# A search over the volume per atom for a target pressure of LaP (rock salt)

I ask at which volume per atom the pressure of LaP (rock salt) reaches -4.4 GPa, within 0.6 GPa, and answer this with LDA calculations in the unnamed code. I could only run calculations at 23.722, 26.777, 27.339 and 27.909 Å³, so the answer is restricted to these settings.

The initial run at 27.339 Å³ gives a value of -3.2 GPa.

At this point my result was too high. It is known that a smaller volume means a higher pressure, so the next setting I chose was 27.909 Å³, and it yielded -4.6 GPa.

The result agrees with -4.4 GPa within the tolerance, which concluded the search. In total I made two runs.